## Looking among crystals that contain aluminium for one with a given minimum direct gap

To find a crystal among 13 crystals that contain aluminium with a minimum direct gap of 1.16 eV (within 0.07 eV), I calculated candidates one at a time using WC in GPAW. The table below lists the formation energy of each candidate, as known from earlier calculations.

```
candidate           formation energy (eV/atom)
AlSiCN (P3m1)                           -0.828
Al4As3P (Amm2)                          -0.487
BaZrAl2O6 (P4/mmm)                      -2.953
AlGaB2As4 (P-42m)                       -0.001
Al2CO (I-42d)                           -1.265
ScAlGa2N4 (P3m1)                        -1.011
AlAgS2 (P3m1)                           -0.742
AlInS3 (R3c)                            -0.831
CsAlS2 (Fd-3m)                          -1.090
LiAlS2 (P3m1)                           -1.148
Al3SbP2 (I-4m2)                         -0.395
Al3SbAs2 (P3m1)                         -0.318
Al2GaInN4 (P-42m)                       -0.804
```

The choice is guided by a trend seen in earlier results for crystals that contain aluminium: a higher formation energy mostly goes with a smaller minimum direct gap.

1. For Al3SbAs2, the first candidate, the calculation gives 0.69 eV.
2. The value falls short, so the choice falls on AlAgS2, which has a lower formation energy of -0.742 eV/atom. It gives 1.85 eV.
3. Drawing a straight line through the last two points, the target sits near a formation energy of -0.490 eV/atom. The closest remaining candidate is Al4As3P at -0.487 eV/atom, which gives 1.29 eV.
4. A straight line through the last two results puts the target at a formation energy of about -0.428 eV/atom. Of those left, Al3SbP2 comes nearest (-0.395 eV/atom), and it gives 1.15 eV.

With that, the search is over, since this crystal meets the target within tolerance.